The strain along [010] under uniaxial stress required for the uniaxial stress of WMoO6 (P2_1) to reach -2.1 GPa, within a tolerance of 0.2 GPa, is located by a series of PET-OMAD-S runs in UPET 0.3.1. No settings other than -3, -1.5, +1.5 and +3 % were available for the calculations.

The first run, at -1.5 %, gives -0.9 GPa.

The value obtained so far was too high. Since more stretching needs more tensile stress, the search was moved to -3 %, where -2.2 GPa was obtained. This result is within the tolerance, so the search was concluded.